# Searching among crystals that contain indium for a target formation energy

Among 16 crystals that contain indium, we look for one with a formation energy of −1.8301 eV/atom, within 0.1000 eV/atom. Each candidate is calculated in turn, using PBEsol in SIESTA 5.4.2. Earlier calculations give the following values of mean nearest-neighbour distance for the candidates.

```
candidate,structure,mean nearest-neighbour distance (Å)
AlInSbN,P3m1,2.171
LuYIn6,P4/mmm,3.202
Zn2GaIn3Te8,C2,2.707
InNiSn,Cm,2.642
In3SbP2,C222,2.617
InNi2SbO6,R3,2.022
YInCu2,Heusler,2.826
Ga4InAs2P3,Cm,2.410
Ca2VInO6,P4/mmm,2.072
KIn3,Fm-3m,3.310
In8NiAu,C222,2.696
ScInO3,R3c,2.076
InAg,R-3m,2.958
GaInO3,C2/m,1.919
Ga2InBi3,P-3m1,3.082
In4Te2SeS,I-4m2,2.868
```

In earlier results for crystals that contain indium, candidates with a larger mean nearest-neighbour distance have mostly had a higher formation energy, which points the search in a useful direction. We start with InNiSn, whose formation energy comes out as −0.1007 eV/atom. Too high. The next candidate, GaInO3, has a smaller mean nearest-neighbour distance (1.919 Å) and gives −1.7834 eV/atom. The result for GaInO3, −1.7834 eV/atom, lies within the tolerance, so we stop here.